### Matching the strain normal to the plane of Cd4TeSe2S (P3m1) to a target through the biaxial strain in the (0001) plane

We searched for the biaxial strain in the (0001) plane that brings the strain normal to the plane of Cd4TeSe2S (P3m1) to 0.889 % within 0.100 %, using PET-OMat-S in UPET. Runs are available only at -1.5, -0.75, +0.75 and +1.5 %.

The run at -1.5 % comes first and gives 1.187 %. Because a crystal that is stretched in a plane usually gets thinner across it, a result that is too high points to -0.75 %. That run gives 0.581 %. The search ends without a match. The target, 0.889 %, lies between the results for the neighbouring settings -1.5 % and -0.75 %, yet both miss it by more than the tolerance. -1.5 % comes closest, at 1.187 %. Linear interpolation puts the target near -1.13 %.